We want to find the pressure at which Si7Ge (Cm) has a lattice parameter c of 6.656 Å, give or take 0.002 Å. To get there, we run Tersoff in LAMMPS. We can only run it at 0, 0.5, 1, 1.5 and 2 GPa, so those are the settings to pick from.

Our first run is at 0 GPa, and it comes out at 6.684 Å. The value so far is too high, and we know that pressure usually shortens the lattice parameters. That points us to 1 GPa, which gives 6.661 Å. We're getting closer, but we need to go further. At 1.5 GPa we get 6.649 Å. No available setting hits the target. The results for 1 GPa and 1.5 GPa, which are next to each other, lie on either side of 6.656 Å, but both fall outside the tolerance. The closest is 1 GPa, with 6.661 Å. Linear interpolation between them gives about 1.21 GPa.